## Identification of a crystal of prescribed elastic constant C33 among crystals of space group R3m

An elastic constant C33 of 265.9 GPa, to within 9.0 GPa, is sought among 11 crystals of space group R3m. One candidate at a time is calculated with optB88-vdW in SIESTA 5.4.2.

In the following table, the volume per atom known from earlier calculations is shown for each candidate.

```
candidate  volume per atom (Å³)
Zn4TeSe3                 24.708
AlBP2                    16.649
ZnSe                     23.298
GaInSbP                  28.529
ZnTe                     29.081
PdPtS2                   18.087
GaBAsP                   17.784
InBSbP                   22.783
GaInS2                   25.047
Al2SeS                   24.079
GaBN2                     8.902
```

The choice is guided by earlier results for crystals of space group R3m, in which the elastic constant C33 is mostly lower where the volume per atom is larger. The search is begun with GaBN2, for which 611.9 GPa is obtained. As the value lies above the target, InBSbP is selected, having a larger volume per atom of 22.783 Å³. It gives 165.5 GPa. A straight line through the last two results puts the target at a volume per atom of about 19.661 Å³. Of the candidates left, PdPtS2 comes nearest, at 18.087 Å³. It gives 71.9 GPa. For PdPtS2, the rule of thumb fails, as the result departs from the target. Other factors besides the volume per atom must play a part, and the search proceeds. Since the result is too low, a smaller volume per atom is required. The candidate AlBP2 (16.649 Å³) gives 264.5 GPa. The crystal looked for is thus identified, its result matching the target of 265.9 GPa.